### Minimum direct gap of KLaSn2O6 (P4/mmm) as a function of pressure, and where it meets the target

We want to know at which pressure the minimum direct gap of KLaSn2O6 (P4/mmm) comes to 2.196 eV, give or take 0.030 eV. The calculations were done with PBEsol in Quantum ESPRESSO. I should say that runs are possible at 0, 2.5, 5, 7.5 and 10 GPa and at nothing in between.

Starting at 0 GPa, the result was 2.026 eV. Next comes 2.5 GPa, with a result of 2.213 eV. The reason for this choice is that the first run, at an end of the available settings, gave a value that was too low, which leaves only one side open.

This result is close enough to 2.196 eV, so no further runs are needed. The search took two runs in total. Interpolating between the runs, exactly 2.196 eV would be reached at about 2.27 GPa.